At which pressure does the volume per atom of GaAl3N4 (Pm-3m) reach 8.372 Å³, within 0.020 Å³? Runs with PET-OMat-S in UPET answer this. Runs are restricted to 0, 3, 6, 9 and 12 GPa, and the search is confined to these settings.

Starting at 9 GPa, the result is 8.468 Å³. It is known that pressure lowers the volume per atom. Because the current value is too high, the next run used 12 GPa and obtained 8.373 Å³. That result is within the tolerance, and the search stops after two runs.